**Locating a target density for Si5SnC6 (P3m1) by scanning the biaxial strain in the (0001) plane**

The target is a density of 4.112 g/cm³ (within 0.008 g/cm³) for Si5SnC6 (P3m1). Calculations with GFN1-xTB in tblite 0.8.0 locate the required biaxial strain in the (0001) plane. Within this study, simulations are restricted to -2.4, -1.6, -0.8 and 0 %.

Starting from 0 %, the result is 3.955 g/cm³. The value so far is too low. Since stretching a crystal usually lowers its density, the next run uses −1.6 % and gives 4.058 g/cm³. A straight line through the last two runs reaches the target near −2.44 %. The nearest available setting, −2.4 %, gives 4.111 g/cm³. This value is within the tolerance, and the search stops here after three runs.

In order of execution, the calculations discussed above are as follows.

```
strain (%)  density (g/cm³)
0                     3.955
−1.6                  4.058
−2.4                  4.111
```